## Required pressure for a target lattice parameter c in Ca2TaBiO6 (I4/m)

This memo tracks a search on Ca2TaBiO6 (I4/m). The pressure is varied until the lattice parameter c is 8.337 Å within 0.004 Å. All runs use LDA in VASP 6.6.1. Results can be obtained only for 0, 2, 4 and 8 GPa.

Run 1 at 4 GPa gives 8.319 Å. It is known that pressure usually shortens the lattice parameters. The value is too low, so 2 GPa is the next setting. It gives 8.339 Å. This falls within the tolerance, and the search is done. Interpolated estimate for exactly 8.337 Å: about 2.20 GPa.